### The density of VRuO4 (Cmmm) as a function of the strain along [001] under uniaxial stress

We determine, through calculations with PBE in VASP, the strain along [001] under uniaxial stress at which the density of VRuO4 (Cmmm) equals 5.90 g/cm³ within 0.01 g/cm³. Because the runs could be performed only at -2.4, -1.2, 0, +1.2 and +2.4 %, the search for the wanted value is restricted to these settings.

The search opens with a run at 0 %, which gives 5.84 g/cm³.

The value so far was too low. Because stretching a crystal usually lowers its density, the next run used -2.4 %, which gave 5.90 g/cm³.

The value is therefore acceptable, and the search concludes after two runs in total.